A computational search of crystals that contain indium for a specified formation energy

Using PET-OMAD-S+D3(BJ) in UPET, we calculate the formation energy of 11 crystals that contain indium in sequence until one reaches -0.477 eV/atom within 0.010 eV/atom. Known values of mean atomic mass for the candidates are as follows.

| candidate | structure | mean atomic mass (u) |
|---|---|---|
| InB4As2N3 | Cm | 35.0 |
| AlIn2SbAs2 | Imm2 | 88.0 |
| In4GeP2Te | I-42m | 90.2 |
| GaIn2N3 | P3m1 | 56.9 |
| YAl2InN4 | R3m | 39.2 |
| AlGaIn4N6 | Pm | 53.3 |
| AlInAsP | I2_12_12_1 | 61.9 |
| InCd2AuSe4 | I-42m | 106.6 |
| Ga3InN4 | Cm | 47.5 |
| Al2In5As6N | Imm2 | 78.0 |
| AlIn2AsP2 | P3m1 | 65.6 |

Guided by earlier results for crystals that contain indium, in which the formation energy is mostly higher where the mean atomic mass is higher, the search proceeds accordingly.

For AlGaIn4N6, the first candidate, the formation energy comes out as -0.334 eV/atom. Since the value lies above the target, we choose YAl2InN4, a crystal with a lower mean atomic mass (39.2 u). It returns -1.042 eV/atom. Drawing a straight line through the last two results suggests a mean atomic mass near 50.5 u. The nearest remaining candidate is Ga3InN4 (47.5 u), giving -0.482 eV/atom. No further candidates need to be examined, since this crystal meets the tolerance.